Finding the pressure that gives Te3O4 (Pmmm) the wanted volume per atom

We want the pressure that brings the volume per atom of Te3O4 (Pmmm) to 21.7 Å³, allowing 0.1 Å³ either way. Calculations with PBE+D3(BJ) in the unnamed plane-wave code settle this. Calculations are only available at the following settings: 0, 2, 4, 6 and 8 GPa.

Our first run is at 2 GPa and gives 20.7 Å³.

With the value too low at this point, the physics helps: pressure lowers the volume per atom. Following that, the next setting is 0 GPa, which gave 21.7 Å³. This meets the target of 21.7 Å³ within the tolerance, so no further runs are needed.